Finding a crystal with a chosen Sommerfeld coefficient among crystals of four elements

We search 8 crystals of four elements for a Sommerfeld coefficient of 3.498 mJ/(K²·mol of atoms), within 0.200 mJ/(K²·mol of atoms). Each candidate needs its own calculation. These use PBEsol+DMFT in w2dynamics. The structures used here come from an earlier relaxation with r2SCAN+D3(BJ). The DMFT results are for the paramagnetic state at 600 K. We start from known values. The table shows the maximum instantaneous d-shell moment of each candidate, taken from earlier calculations.

```
candidate           max. instantaneous moment of a d shell (μB)
TiMoSe2S2 (P3m1)                                            1.8
NbPt2Te3Se3 (P3m1)                                          1.8
Zr2TiVS8 (P-3m1)                                            1.9
V2WSe4S2 (P3m1)                                             1.9
ZrHfV2Se8 (C2/m)                                            2.0
Hf2VTe2S4 (C2/m)                                            2.3
NbW2MoS8 (Pmm2)                                             1.7
TiWSe2S2 (P3m1)                                             1.5
```

Earlier data on crystals of four elements help here. In these, the Sommerfeld coefficient is mostly larger where the maximum instantaneous d-shell moment is larger. This tells us which candidate to try.

We start with ZrHfV2Se8. The result is 4.735 mJ/(K²·mol of atoms). We are above the target. Next is Zr2TiVS8, with a smaller maximum instantaneous d-shell moment of 1.9 μB. Its result is 3.534 mJ/(K²·mol of atoms). The tolerance is met. We have found the crystal we were looking for.